## Tuning the volume per atom of B2AsP (P-4m2) by share of B replaced by Al

This section determines the share of B replaced by Al for which B2AsP (P-4m2) has a volume per atom of 18.9 Å³, with a tolerance of 0.5 Å³. The calculations were done with the unnamed plane-wave code at the HSE06 level. Only the settings 0, 25, 75 and 100 % can be run.

At 100 %, the calculated value is 21.7 Å³. Starting from an end setting gave a result that is too high. The search therefore proceeds in the one direction left open, to 25 %, where the result is 14.6 Å³.

A linear estimate from the last two points puts the target near 70 %. The run at 75 %, the closest available setting, gives 19.1 Å³. This is within the tolerance, and the search ends.